Matching a wanted surface energy within films with (001) faces that contain indium

Which of 11 films with (001) faces that contain indium has a surface energy of 0.539 J/m², within 0.040 J/m²? I worked through them one at a time with PBEsol calculations in VASP 6.6.1. From earlier calculations I already had the mean nearest-neighbour distance of each candidate:

| candidate | crystal structure | film | mean nearest-neighbour distance (Å) |
|---|---|---|---|
| In2O3(001) | C2/m | 13.2 Å | 2.128 |
| Sc2InN3(001) | Immm | 19.2 Å | 2.185 |
| ScInN2(001) | I4_1/amd | 6.8 Å | 2.204 |
| In2Cd(001) | C2/m | 15.2 Å | 3.115 |
| GaIn3Bi4(001) | I-42m | 9.8 Å | 2.957 |
| InAu3(001) | Pmmn | 10.3 Å | 2.836 |
| InS(001) | Pnnm | 7.9 Å | 2.531 |
| In(001) | I4/mmm | 8.6 Å | 3.264 |
| LiInSi2O6(001) | C2/c | 10.1 Å | 1.690 |
| ScInO3(001) | C2/m | 19.7 Å | 2.069 |
| In3Ru(001) | P4_2/mnm | 7.2 Å | 2.661 |

Earlier results for films with (001) faces that contain indium suggest that the surface energy is mostly lower when the mean nearest-neighbour distance is larger. That guided my choice. I began with In2O3(001). Its surface energy comes out at 0.874 J/m². This is too high, so a crystal with a larger mean nearest-neighbour distance is next: ScInN2(001), with 2.204 Å. It gives 1.100 J/m². That result for ScInN2(001) goes against the trend, so the mean nearest-neighbour distance alone doesn't decide it. I continued from this point. Since the value is too high, the next choice is In3Ru(001), whose mean nearest-neighbour distance is larger at 2.661 Å. The result is 1.470 J/m². That result for In3Ru(001) goes against the trend, so the mean nearest-neighbour distance alone doesn't decide it. I continued from this point. With the value too high, the next candidate is In(001), with a larger mean nearest-neighbour distance (3.264 Å). It yields 0.553 J/m². So this crystal is the answer, after four runs.